Search log for MgAg2GeTe4 (I-42m): which thickness of a film with (100) faces gives a band gap of 1.44 eV, with a tolerance of 0.05 eV? Each point is a WC calculation in GPAW. Relaxation of the structures was done separately, with HSE06, ahead of these runs. Available settings for the runs: 6.3, 9.5, 12.7 and 15.8 Å, and no others.

Starting point 12.7 Å yields 0.41 eV. Below target so far. To find out which way to go, the next run is at 9.5 Å and gives 0.45 eV. Not far enough yet. Continuing to 6.3 Å yields 1.43 eV. This meets the tolerance. Search finished.